For Lu2ScIn9 (P-3m1), the biaxial strain in the (11-20) plane was sought at which the density equals 8.663 g/cm³ to within 0.010 g/cm³, using UPET with PET-OMAD-S. Calculations are available only at -2.4, -1.6, -0.8 and 0 %.

An initial calculation at -2.4 % resulted in 8.854 g/cm³. As the result is too high and stretching a crystal usually lowers its density, the search was moved accordingly. With -0.8 %, 8.723 g/cm³ was obtained. A linear estimate from the last two results places the target near -0.07 %. The closest available setting is 0 %, which gave 8.658 g/cm³. The target of 8.663 g/cm³ is thereby met within the tolerance, and the search was stopped.